Among 9 crystals that contain gallium, I searched for a band gap of 0.65 eV within 0.05 eV, running r2SCAN in VASP for one candidate at a time. Structures were not relaxed at this level but taken from a PBEsol relaxation. Mean atomic mass is available for all candidates beforehand:

| candidate | mean atomic mass (u) |
|---|---|
| AlGa2Co3 (I4/mmm) | 57.2 |
| Ga2SbP3 (P3m1) | 59.0 |
| YScGaN3 (P3m1) | 40.9 |
| YAl2GaN4 (Pmm2) | 33.6 |
| AlGaIn2SbAs3 (Pmm2) | 84.1 |
| Sc2Al2GaN5 (R-3m) | 28.4 |
| Cr3Ga (Pm-3n) | 56.4 |
| GaAl3As4 (Cc) | 56.3 |
| Ga4AsN3 (P-43m) | 49.5 |

For crystals that contain gallium, previous results show a trend: higher mean atomic mass, mostly smaller band gap. The choice of candidates follows it.

I started with YScGaN3. Result: 1.21 eV. Too high, so next a crystal with a higher mean atomic mass: GaAl3As4 (56.3 u), which gives 1.79 eV. GaAl3As4 breaks the expected trend, which shows that mean atomic mass does not account for everything. Since the value is too high, a higher mean atomic mass is needed. AlGaIn2SbAs3, with 84.1 u, gives 0.62 eV. This crystal meets the target within the tolerance. Total: three runs.